I need the biaxial strain in the (10-10) plane at which ZnCdO2 (P3m1) has a mean nearest-neighbour distance of 2.0195 Å, with a tolerance of 0.0005 Å. To find it I ran PBEsol calculations in Quantum ESPRESSO 7.5 at several settings. Only the following settings can be run: -0.75, 0, +0.75 and +1.5 %.

A first calculation at 0 % yields 2.0155 Å.

Status: the value is too low. From physics, stretching a crystal usually moves its atoms apart. I therefore ran +1.5 % next, which returned 2.0206 Å.

Somewhere between 0 % and +1.5 % the result should pass the target. At +0.75 %, inside that range, I get 2.0179 Å.

I have to report that none of the settings fits. +0.75 % and +1.5 % are neighbours and bracket 2.0195 Å, but both are outside tolerance. Of the two, +1.5 % is closer at 2.0206 Å. A linear estimate between them gives about +1.19 %.